### Finding the biaxial strain in the (0001) plane at which Al (P6_3/mmc) reaches the wanted volume per atom

My goal was a volume per atom of 16.514 Å³ for Al (P6_3/mmc), within 0.020 Å³, by adjusting the biaxial strain in the (0001) plane. I did the calculations in VASP at the PBEsol level. Any run I do has to be at one of 0, +0.75, +1.5 and +2.25 %, as no other settings are possible.

My first run, at 0 %, gave 16.244 Å³. The last result was too low, and since stretching a crystal usually gives it more volume, +0.75 % was the sensible next setting. That run gave 16.418 Å³. Following a straight line through the last two results, I expected the target near +1.16 %. So I tried +1.5 %, the nearest setting, and got 16.526 Å³. Close enough to the target, so I stopped here.